**Searching crystals of space group P4mm that contain iridium for a target elastic constant C11**

Which of 10 crystals of space group P4mm that contain iridium has an elastic constant C11 of 619.64 GPa, within 6.00 GPa? To find out, I calculated the elastic constant C11 with PBEsol in the unnamed code for one candidate after another.

Each candidate's formation energy is known from earlier calculations and is given in the following table.

```
candidate   formation energy (eV/atom)
Al3NiCuIr                        -0.61
IrRuSiGe                         -0.36
VIrRuGe                          -0.26
Ni2Ir2SiGe                       -0.35
CuAgIrRu                          0.16
PtRhIr2                          -0.01
Al3NiRhIr                        -0.89
Al3NiPtIr                        -0.84
TaAlNiIr                         -0.62
TiIrRuW                          -0.18
```

In my earlier results for crystals of space group P4mm that contain iridium, those with a higher formation energy mostly also have a higher elastic constant C11. I used this to guide the choice, but only within crystals of space group P4mm that contain iridium.

I calculated Ni2Ir2SiGe first. The result was 298.29 GPa.

To bring the value up, I turned to a crystal with a higher formation energy. That was PtRhIr2, at -0.01 eV/atom, which gave 618.49 GPa.

The value is close enough to 619.64 GPa, so this crystal is the one I wanted, found after two runs.